# Finding the strain along [110] under uniaxial stress at which HfSnO4 (P-42_1m) has a desired volume per atom

The aim was to find the strain along [110] under uniaxial stress at which HfSnO4 (P-42_1m) attained a volume per atom of 12.431 Å³ within 0.030 Å³. Calculations were performed with r2SCAN in VASP. Only the settings -3, -1.5, 0, +1.5 and +3 % were available for the calculations.

At 0 %, the initial run resulted in 12.302 Å³.
The result was too low, so the next setting was taken on the side indicated by the relation that stretching a crystal usually gives it more volume. +1.5 % was then calculated, giving 12.433 Å³.
This value fell within the tolerance, so the search was concluded after two runs.
Interpolated between the runs, the value of 12.431 Å³ corresponded to a setting of about +1.48 %.